Using PBE in VASP, I calculate the volume per atom of 10 crystals that contain dysprosium one at a time until one reaches 25.1 Å³ within 0.6 Å³.

The candidates and their known mean atomic mass are as follows.

| candidate | structure | mean atomic mass (u) |
|---|---|---|
| Tb5Dy3Al3Fe | P6_3mc | 118.25 |
| Dy4NiAs | P4/mcc | 130.60 |
| DyNi9Si2 | I4_1/amd | 62.24 |
| Dy2Al12Ni | P4/nbm | 47.17 |
| DyBi | rock salt | 185.74 |
| Dy2Zn3Co3Ge3 | P-62m | 83.26 |
| DyVCr11 | Imm2 | 60.42 |
| DyY2ClO4 | P4/mmm | 54.97 |
| Dy4CrCd | F-43m | 135.73 |
| DyGaCo12 | Fm-3c | 67.10 |

I choose the next candidate using a trend seen earlier for crystals that contain dysprosium: where the mean atomic mass is higher, the volume per atom is mostly larger as well.

I start with DyNi9Si2, which gives 12.2 Å³. Too low, so I move to a higher mean atomic mass and pick Dy4CrCd (135.73 u). The result is 26.7 Å³. The straight line through the last two results crosses the target at a mean atomic mass near 127.62 u. The nearest candidate still open is Dy4NiAs, with 130.60 u, and its result is 24.8 Å³. The result lies within the tolerance, so this crystal is the one sought.